# Search over biaxial strain in the (0001) plane for a set mean nearest-neighbour distance in WMo3Se5S3 (P3m1)

For WMo3Se5S3 (P3m1), the biaxial strain in the (0001) plane is varied until the mean nearest-neighbour distance comes within 0.001 Å of 2.514 Å. All runs use GFN1-xTB in tblite. No setting other than 0, +0.8, +1.6 and +2.4 % is open for a run.

Starting at 0 % gives a value of 2.508 Å. So far the result is too low. Since stretching a crystal usually moves its atoms apart, the search moves to +1.6 %. The value there is 2.521 Å. By a straight line through the last two results, the target lies at about +0.74 %. +0.8 % is the nearest setting that can be used. It gives 2.515 Å. The search ends here, after three runs. The result is within the tolerance.